Question: at which biaxial strain in the (001) plane does the density of Co3Cu3Pt2 (P4mm) reach 13.267 g/cm³, within 0.010 g/cm³? We answer this with EAM calculations in LAMMPS 22 Jul 2025. Runs are only possible at -3, -2, -1 and 0 %.

We start at -3 %. The result is 13.503 g/cm³.

The last result is too high. The relevant physics is that stretching a crystal usually lowers its density. -1 % lies on the side this suggests. Its result is 13.335 g/cm³.

A straight line through the last two runs reaches the target at about -0.2 %. The nearest available setting is 0 %, which gives 13.266 g/cm³.

That is close enough to 13.267 g/cm³. We stop after three runs.